The task: find the biaxial strain in the (0001) plane at which MnNiGe (P6_3/mmc) has a maximum atomic spin moment of 2.80 μB, to within 0.01 μB. We compute with PBE in VASP. Only -3, -2, -1 and 0 % are available as settings for the runs.

The first run, at 0 %, gives 2.90 μB. We start at the end of the available settings, and the value comes out too high. The remaining settings all lie on one side, so we take -2 % next and find 2.73 μB. A straight line through the last two runs reaches the target at about -1.2 %. The nearest available setting, -1 %, gives 2.81 μB. That is close enough to the target 2.80 μB, and the search ends. It takes three runs in total.